Setting the lattice parameter a of Cd4TeSe3 (Pmm2) by adjusting the share of Se replaced by S

At what share of Se replaced by S does Cd4TeSe3 (Pmm2) reach a lattice parameter a of 4.2465 Å, to within 0.0070 Å? Calculations with PBEsol in VASP answer this. The set of possible runs is fixed: 0, 33.3, 66.7 and 100 %.

Starting at 33.3 %, the result is 4.3357 Å. The value is too high, but one run alone does not tell us which way to move. A second run at 66.7 % gives 4.2915 Å. The result moved towards the target without reaching it, so 100 %, further along, is next. It yields 4.2428 Å. This meets the target of 4.2465 Å within the tolerance, so no further runs are needed. Interpolated between the runs, the setting for exactly 4.2465 Å is about 97.5 %.